## Which of the crystals that contain sulfur has the wanted volume per atom

Problem: which of the 10 crystals that contain sulfur has a volume per atom of 13.406 Å³, to within 0.600 Å³? The volume per atom is calculated with PBE in Quantum ESPRESSO, one candidate at a time.

Each candidate's mean atomic mass is already available and is listed here.

\begin{tabular}{lrr}
\hline
candidate & structure & mean atomic mass (u) \\
\hline
Pb3Se2S & P-3m1 & 135.3 \\
Mn2SeSO8 & Amm2 & 29.1 \\
KLiAu2S2 & Amm2 & 84.0 \\
K2TaAgS4 & Fddd & 61.9 \\
Sn6Te3Se2S & C2/m & 107.1 \\
Mg2SO4 & P2/c & 20.7 \\
GeSnTeS & Cm & 87.8 \\
NaLiSO4 & P6\_3 & 18.0 \\
Zn3Pb3TeSe3S2 & P31m & 103.9 \\
NaLiS2 & P6\_3/mmc & 23.5 \\
\hline
\end{tabular}

We are guided by earlier results for crystals that contain sulfur: where the mean atomic mass is higher, the volume per atom is mostly larger as well.

First, Sn6Te3Se2S: 29.639 Å³.

Since the value exceeds the target, we choose a lower mean atomic mass: NaLiSO4 (18.0 u), which gives 13.464 Å³.

That is close enough to the target, so this crystal is the answer.